To find the biaxial strain in the (001) plane at which Si4GeC3 (Pmm2) attains a density of 3.780 g/cm³, within 0.005 g/cm³, we performed a series of PBEsol calculations with VASP. Since runs are possible only at -0.75, 0, +0.75 and +1.5 %, the answer is restricted to these values.

Starting at 0 %, we obtain 3.745 g/cm³.

It is known that stretching a crystal usually lowers its density. As the current result was too low, this pointed to -0.75 % as the next setting, and the run there gave 3.781 g/cm³. This value lies within the tolerance, so the search was complete after two runs.